## Search for a target ionisation energy among films with (110) faces that contain nitrogen

This section looks for an ionisation energy of 7.0 eV, to within 0.2 eV, among 12 films with (110) faces that contain nitrogen. The ionisation energy of each candidate is computed separately with r2SCAN in VASP.

The table below lists the band gap of each candidate from earlier calculations.

| candidate | crystal structure | film | band gap (eV) |
|---|---|---|---|
| CuPN2(110) | I-42d | 6.2 Å | 1.713 |
| ScInN2(110) | P4/mmm | 9.1 Å | 0.348 |
| BN(110) | zinc blende | 15.3 Å | 3.117 |
| Sc2Ga3N5(110) | – | 8 Å, Sc at the surface | 0.859 |
| NaNO2(110) | Imm2 | 5.9 Å | 3.105 |
| LiGe2N3(110) | Cmc2_1 | 14.3 Å | 2.964 |
| Ge2N2O(110) | Cmc2_1 | 19.7 Å | 2.625 |
| Al2Ga3N5(110) | – | 8 Å, Al at the surface | 0.287 |
| InN(110) | zinc blende | 3.5 Å | 1.350 |
| YN(110) | rock salt | 6.9 Å | 1.251 |
| Al2InN3(110) | Cmc2_1 | 9.8 Å | 2.019 |
| NbN(110) | I4_1md | 5.1 Å | 0.261 |

For films with (110) faces that contain nitrogen, earlier results indicate that the ionisation energy is mostly higher where the band gap is larger. The choice of candidates follows this.

The first candidate is CuPN2(110), with an ionisation energy of 5.7 eV. This lies below the target. With its larger band gap of 2.625 eV, Ge2N2O(110) is calculated next and gives 6.8 eV. This result lies within the tolerance, so this crystal is the one looked for.